### Setting the volume per atom of Ta2NbCN2 (Pm): a search over strain along [010] under uniaxial stress

At which strain along [010] under uniaxial stress does the volume per atom of Ta2NbCN2 (Pm) reach 11.851 Å³, within 0.008 Å³? This is answered with PBE calculations in VASP. The available settings are limited to 0, +0.75, +1.5 and +2.25 %.

First run, at +2.25 %: 11.967 Å³. The result so far is too high, and stretching a crystal usually gives it more volume. This points to +1.5 %, which gives 11.912 Å³. By a linear estimate the target lies at about +0.67 %. The next run is at the nearest available setting, +0.75 %: 11.856 Å³. This meets the target. Result: +0.75 %, 11.856 Å³, after three runs.